Finding the biaxial strain in the (0001) plane that gives ZnO (wurtzite) a chosen bulk modulus

This search asks which biaxial strain in the (0001) plane gives ZnO (wurtzite) a bulk modulus of 156.1 GPa, with a tolerance of 0.7 GPa. The answer comes from a series of calculations with PBEsol in Quantum ESPRESSO 7.5. Only -2.25, -1.5, -0.75 and 0 % are available as settings for the runs, and any answer must be chosen from among them.

We begin with a first run at 0 %, which gives 147.1 GPa.

Since the first run sat at the edge of the available settings and its value was too low, all remaining candidates lie on one side. Of these, -0.75 % comes next, and it gives 151.7 GPa.

If we draw a straight line through the two most recent results, it meets the target near -1.47 %. We therefore run at -1.5 %, the closest available setting, and get 156.0 GPa.

That result is close enough to the target, 156.1 GPa, and the search ends after three runs.

Before moving on, let us collect the runs we have just described in one table, keeping the order in which they were done.

| strain (%) | bulk modulus (GPa) |
|---|---|
| 0 | 147.1 |
| -0.75 | 151.7 |
| -1.5 | 156.0 |